Search for a target volume per atom among crystals of the CsCl type

The aim is to find, among 15 crystals of the CsCl type, one with a volume per atom of 16.9 Å³ to within 0.9 Å³. Candidates are calculated one after another using BLYP in VASP.

Listed below is the mean atomic mass of each candidate, known before the search.

| candidate | mean atomic mass (u) |
|---|---|
| TiCo | 53.40 |
| PbSe | 143.09 |
| YHg | 144.75 |
| KBr | 59.50 |
| ZnCu | 64.46 |
| TaTe | 154.27 |
| TiAl | 37.42 |
| CoO | 37.47 |
| NaCl | 29.22 |
| InPd | 110.62 |
| AlP | 28.98 |
| AlRu | 64.03 |
| PbTe | 167.40 |
| AlNi | 42.84 |
| PbS | 119.63 |

Among crystals of the CsCl type, a higher mean atomic mass has mostly gone with a larger volume per atom in earlier results. The choice of candidate follows this.

For the first candidate, PbS, the volume per atom comes out as 26.4 Å³. This is too high, so a crystal with a lower mean atomic mass comes next: KBr, whose mean atomic mass is 59.50 u. It gives 35.1 Å³. Contrary to the rule of thumb, KBr gives a value further from the target, which shows that the mean atomic mass is not the only factor. Further candidates are calculated. A lower mean atomic mass is needed after this high result, and AlP, at 28.98 u, is calculated next, giving 16.5 Å³. Since its value falls within the tolerance, this crystal is the one sought.